# Tuning the density of KSn2BiO6 (Amm2) by strain along [010] under uniaxial stress

The question considered here is the strain along [010] under uniaxial stress at which KSn2BiO6 (Amm2) attains a density of 6.753 g/cm³, with a tolerance of 0.006 g/cm³. Calculations with PBE, carried out in VASP 6.6.1, are used to answer it. Calculations are available only at -2, -1, 0, +1 and +2 %.

Initially, a run is made at 0 %. It returns 6.789 g/cm³.

The value obtained so far is too high. Since stretching a crystal usually lowers its density, the next setting is +1 %, which gives 6.757 g/cm³. This satisfies the tolerance. The search therefore ends, having required two runs in total.